The aim here is to find the biaxial strain in the (0001) plane at which In5AsP4 (R3m) attains an in-plane stress of −4.2 GPa, to within 0.4 GPa. The answer comes from calculations with MACE-MPA-0, run in MACE 0.3.16. Within this study, a crystal can be computed at -3, -1.5, +1.5 and +3 % only.

A first calculation at +1.5 % yields 1.8 GPa.

It is well established that more stretching needs more tensile stress. As the current result was too high, the setting −3 % was the sensible next choice, and it returned −4.1 GPa. The result falls within the tolerance, which concludes the search.